Which of 10 films with (11-20) faces that contain oxygen has an ionisation energy of 5.653 eV, within 0.050 eV? To find out, I calculated the ionisation energy with PBE+D3(BJ) in CP2K for one candidate after another. All structures come from an earlier relaxation with PBE, and I used them as they were.

Here are the candidates with their band gap, as found in earlier calculations:

```
candidate,crystal structure,film,band gap (eV)
KSbO3(11-20),R-3,5.5 Å,2.3
MgZnO2(11-20),P3m1,8.2 Å,2.1
LiAlO2(11-20),R-3m,5.7 Å,3.5
KBrO3(11-20),R3m,9.1 Å,4.2
MgZn2O3(11-20),P3m1,8.2 Å,1.6
AlInO3(11-20),R3c,10.4 Å,1.7
AlGaO3(11-20),R-3,9.9 Å,2.1
BaMgC2O6(11-20),R-3m,10.2 Å,3.8
ZnCdO2(11-20),R3m,3.4 Å,1.6
Cs2O(11-20),R-3m,8.5 Å,0.6
```

Among films with (11-20) faces that contain oxygen, the earlier calculations mostly pair a larger band gap with a higher ionisation energy. I applied this rule only to films with (11-20) faces that contain oxygen when choosing the next candidate. The search began with Cs2O(11-20), which gave an ionisation energy of 2.018 eV. The value lies below the target, so I went on to LiAlO2(11-20), whose band gap is larger (3.5 eV). It gave 5.986 eV. The value lies above the target, so I went on to MgZnO2(11-20), whose band gap is smaller (2.1 eV). It gave 5.732 eV. The last two results place the target at a band gap of about 1.7 eV on a straight line. Nearest among the remaining crystals is AlInO3(11-20) (1.7 eV), which gave 6.726 eV. Against the rule of thumb, AlInO3(11-20) took the value further from the target. The band gap evidently does not decide everything, but I continued the search. To bring the value down, I turned to a crystal with a smaller band gap. That was MgZn2O3(11-20), at 1.6 eV, which gave 5.678 eV. This crystal is the one I was looking for, so the search ends here.